LAK calculations in VASP are used to find at which biaxial strain in the (0001) plane the minimum direct gap of WMoSeS3 (R3m) equals 1.02 eV, within 0.04 eV. The crystal structures had been relaxed with rev-vdW-DF2 before these calculations. The accessible settings are limited to -3, -1.5, 0 and +1.5 %, and no intermediate values can be run.

Starting at 0 %, the result is 1.13 eV. To find the direction, a second run is made at +1.5 %, because the first value is too high. The result is 0.94 eV. Results for the neighbouring settings 0 % and +1.5 % lie on either side of the target of 1.02 eV, and both miss the tolerance. Closest is +1.5 %, which gives 0.94 eV. A linear estimate between the two puts the target at about +0.9 %.